Matching a wanted density within crystals that contain carbon

Among 9 crystals that contain carbon, one is sought whose density is 6.4 g/cm³ within 0.2 g/cm³. Calculations with PBE+D3(BJ) in GPAW are run on one candidate after another.

For guidance, here is the known mean atomic mass of each candidate.

| candidate | structure | mean atomic mass (u) |
|---|---|---|
| WSeC | Pmn2_1 | 92 |
| SiC | NiAs type | 20 |
| Si2CO2 | I-4m2 | 20 |
| TaPC2 | R3m | 59 |
| Pb2CO2 | I-4m2 | 92 |
| VBiC2 | P3m1 | 71 |
| Sn2CO2 | I-4m2 | 56 |
| Ge2CO2 | I-4m2 | 38 |
| SiC | zinc blende | 20 |

The choice is guided by earlier results for crystals that contain carbon. There, crystals with a higher mean atomic mass mostly had a higher density. First up is SiC (zinc blende), with a density of 3.2 g/cm³. Since the result is too low, we turn to Sn2CO2, which has a higher mean atomic mass (56 u). It gives 6.5 g/cm³. This is the crystal we were looking for, so the search stops here.